The aim is to find which of 14 crystals of space group R-3 has a volume per atom of 9.86 Å³ to within 0.20 Å³. Candidates are taken one at a time and calculated with CHGNet 0.3.0 in the chgnet package.

Below are the candidates together with their known mean atomic mass.

| candidate | mean atomic mass (u) |
|---|---|
| Na2NbOsO6 | 43 |
| FeCuC2O6 | 24 |
| Mg3TeO6 | 30 |
| Mn3TeO6 | 39 |
| In2S3 | 65 |
| Ba2LaIrO6 | 70 |
| BaBiO3 | 79 |
| Mn3SeO6 | 34 |
| CrIn6O12 | 49 |
| AgSbO3 | 56 |
| MnFeBi2O6 | 62 |
| MgMoF6 | 29 |
| Mn3SO6 | 29 |
| Li2NbSbO6 | 32 |

For crystals of space group R-3, earlier calculations show that the volume per atom is mostly larger where the mean atomic mass is higher. We made use of this trend when choosing candidates.

We start with MnFeBi2O6, which gives 12.60 Å³. Since the value is too high, the next choice is CrIn6O12, with a lower mean atomic mass of 49 u. Its result is 12.41 Å³. The result is above the target. We therefore pick Mn3SeO6, whose mean atomic mass is lower at 34 u, and obtain 11.82 Å³. Too high, so we move to a lower mean atomic mass. The candidate MgMoF6 has 29 u and gives 14.54 Å³. Against expectation, MgMoF6 took us further from the target. The mean atomic mass is clearly not the only factor, so we keep searching. To bring the value down, we take FeCuC2O6, which has a lower mean atomic mass (24 u). This gives 9.85 Å³. This is the crystal we were looking for, so the search ends here.